### A target effective electron mass among crystals that contain tin

The search looks among 11 crystals that contain tin for one with an effective electron mass of 0.670 mₑ, within 0.020 mₑ. Each candidate is calculated in turn with optB88-vdW in VASP 6.6.1. Structure relaxation was done earlier, with PBEsol. The table lists the candidates with their minimum direct gap. The values come from earlier calculations.

| candidate | structure | minimum direct gap (eV) |
|---|---|---|
| Ce2SnO6 | P-3m1 | 1.63 |
| MgCu2SnS4 | I-4 | 0.38 |
| Hf2SnO6 | P-3m1 | 3.15 |
| MgSnO3 | R-3 | 3.04 |
| ZrSnPb2O6 | I4/m | 2.52 |
| LaNbSn2O6 | Fm-3m | 1.25 |
| HfZn2SnO6 | R3 | 2.78 |
| CsRbSnF6 | P3m1 | 5.56 |
| ZnSnO3 | R-3 | 1.62 |
| CdSnO3 | R-3 | 1.31 |
| Lu2Sn2O7 | C2/m | 2.74 |

Earlier results for crystals that contain tin show that those with a larger minimum direct gap mostly have a larger effective electron mass. This trend guided the choice of candidates.

The first calculation, for MgSnO3, gives 0.303 mₑ. This falls short of the target. Hf2SnO6 is chosen next, since its minimum direct gap of 3.15 eV is larger. The result is 0.628 mₑ. This lies below the target. A larger minimum direct gap is needed. CsRbSnF6 has 5.56 eV and gives 0.674 mₑ. This crystal is the one sought. The search needed three runs in total.